This search looks for the shear strain between [1-100] and [0001] at which the mean nearest-neighbour distance of Cu5Sn (R32) equals 2.591 Å within 0.001 Å. Each run is a PBEsol calculation in VASP. The workflow only runs at a fixed set of settings, so I can choose among 0, +0.75, +1.5 and +2.25 % and no other values.

My first run is at 0 % and gives 2.594 Å. Because the first run, at the end of the range, gave a value that was too high, I could only move in one direction. I chose +1.5 % and obtained 2.586 Å. The straight line through the last two results crosses the target at about +0.56 %. At the nearest setting, +0.75 %, I get 2.591 Å. The search is complete after three runs, as the result falls within the tolerance.